I ask at which share of Zr replaced by Hf the lattice parameter a of ScZr3N (Cmcm) reaches 3.223 Å, within 0.003 Å, and answer it with PBEsol calculations in VASP. I can only run calculations at the following settings: 0, 33.3, 66.7, 83.3 and 100 %.

Beginning with 33.3 %, I get 3.195 Å.
The value is below the target. A single run does not tell me the direction, so I try 83.3 % next and get 3.165 Å.
Since the last step led away from the target, the next run is at 0 %, on the other side. It gives 3.223 Å.
With this value inside the tolerance, the search is complete after three runs.